### The minimum direct gap of Si3Ge3N8 (R3) as a function of the biaxial strain in the (0001) plane

A search was made for the biaxial strain in the (0001) plane at which the minimum direct gap of Si3Ge3N8 (R3) equals 4.505 eV to within 0.030 eV, using PBE0@PBE as implemented in GPAW. All calculations start from geometries that had been relaxed with PBE. Calculations are available only at 0, +0.75, +1.5 and +2.25 %, so the search is confined to these settings.

The first calculation, at 0 %, gives 5.160 eV.

With the first run placed at one end of the range of settings and its result too high, the remaining candidates all lay on one side, and the following run, at +0.75 %, gave 4.958 eV.

The straight line connecting the two latest results crosses the target at about +2.43 %, and the nearest available choice, +2.25 %, gives 4.499 eV.

This lies within the tolerance, and the search ended there.